Problem: find the strain along [11-20] under uniaxial stress for which the density of Ge2Sb2Te5 (P-3m1) is 6.235 g/cm³, within 0.005 g/cm³. Method: calculations with rev-vdW-DF2, carried out in VASP. Calculations can only be carried out at the following settings: -2, -1, 0, +1 and +2 %.

The search begins with a run at +1 %, which gives 6.259 g/cm³.

It is known that stretching a crystal usually lowers its density. Since the value so far is too high, this points the search toward +2 %, and that setting gives 6.234 g/cm³. That result is close enough to 6.235 g/cm³, and the search stops after two runs.